Screening crystals of space group F-43m for a desired minimum direct gap

This search covers 11 crystals of space group F-43m. The target is a minimum direct gap of 3.627 eV, within 0.100 eV, calculated with SCAN in VASP 6.6.1 for one candidate at a time. The crystal structures had been relaxed beforehand with a different method, PBEsol.

The table below gives the known mean atomic mass of every candidate.

| candidate | mean atomic mass (u) |
|---|---|
| MgZnAl4O8 | 23.3 |
| Zr5SiN8 | 42.6 |
| Hf5SiN8 | 73.8 |
| SnSiO4 | 35.1 |
| SrCaZrHfO6 | 49.3 |
| SiGeO4 | 27.5 |
| MgZnIn4O8 | 48.4 |
| TiSiO4 | 23.3 |
| SrZrHfPbO6 | 66.1 |
| MgZnGa4O8 | 35.5 |
| SiGe5N8 | 35.9 |

For crystals of space group F-43m, previous results indicate that the minimum direct gap is mostly smaller where the mean atomic mass is higher. Candidates are chosen accordingly.

Starting with MgZnAl4O8, the result is 5.156 eV. The result exceeds the target, so the search turns to a higher mean atomic mass. With Zr5SiN8, whose mean atomic mass is 42.6 u, the value is 1.282 eV. The last two results, joined by a straight line, point to a mean atomic mass near 30.9 u. The closest remaining candidate, SiGeO4 (27.5 u), gives 4.892 eV. A straight line through the last two results puts the target at a mean atomic mass of about 32.8 u. Of the candidates left, SnSiO4 comes nearest (35.1 u), and it gives 3.621 eV. The crystal therefore meets the requirement, and the search stops after four runs.